The goal is a minimum optical phonon frequency of 14.14 cm⁻¹, within 3.00 cm⁻¹, and the candidates are 12 crystals of three elements. Calculations with PET-OMat-S in UPET are done for one candidate at a time.

The following table gives the bulk modulus of the candidates, based on earlier calculations.

| candidate | bulk modulus (GPa) |
|---|---|
| ZrSi2N3 (P-3m1) | 221.94 |
| ZrPdSi2 (Pmc2_1) | 130.44 |
| FeNiSn2 (P6/mmm) | 97.48 |
| InPd2Sb (Pmn2_1) | 90.83 |
| AgSbS2 (R3m) | 54.36 |
| ThGa2Ru2 (I4/mmm) | 137.15 |
| WMo6C7 (Cm) | 350.29 |
| TiCrH (Amm2) | 169.30 |
| Al4CuRu (P4/mmm) | 104.13 |
| CuAuSn2 (P-6m2) | 71.26 |
| CuAg5Sn2 (Pmm2) | 73.90 |
| CoReGe2 (P2_1) | 169.29 |

In earlier results for crystals of three elements, the bulk modulus and the minimum optical phonon frequency mostly rise together, so that a higher bulk modulus tends to mean a higher minimum optical phonon frequency. The candidates are picked with this in mind.

1. First, ThGa2Ru2 is calculated, giving 73.63 cm⁻¹.
2. This is too high, so the next candidate has a lower bulk modulus: AgSbS2, whose bulk modulus is 54.36 GPa. It gives 14.52 cm⁻¹.

The result lies within the tolerance, which makes this the crystal the search set out to find.